## A search of crystals that contain nickel for a prescribed longitudinal speed of sound

Calculations with SevenNet-0 in SevenNet are used to find, among 10 crystals that contain nickel, one with a longitudinal speed of sound of 5.366 km/s within 0.070 km/s. Each calculation treats a single candidate.

Known values of the mean atomic mass for the candidates are as follows.

```
candidate          structure  mean atomic mass (u)
Ni3RuSi4                  Pm                    49
CoNi2Pd                P-6m2                    71
Ni3Ir                   Pmm2                    92
CaNi4Si2Pb             P-6m2                    67
NaNiF3      cubic perovskite                    28
Al5Ni4Cu                C2/m                    43
Ni3RuSi4                  R3                    49
MnNiAs          half-Heusler                    63
FeNi2Pt                 Pmm2                    92
Cr5Ni4Pt              P4/mmm                    69
```

In earlier results for crystals that contain nickel, the mean atomic mass and the longitudinal speed of sound mostly move in opposite directions, a higher mean atomic mass corresponding to a lower longitudinal speed of sound. This trend directs the search.

1. Cr5Ni4Pt is calculated first and gives 5.916 km/s.
2. Being above the target, the result points to a crystal with a higher mean atomic mass. For Ni3Ir, with 92 u, the calculation gives 5.134 km/s.
3. This is too low, so a crystal with a lower mean atomic mass is taken next: CoNi2Pd, with a mean atomic mass of 71 u. It gives 5.356 km/s.

This crystal is therefore the one sought, and the search ends.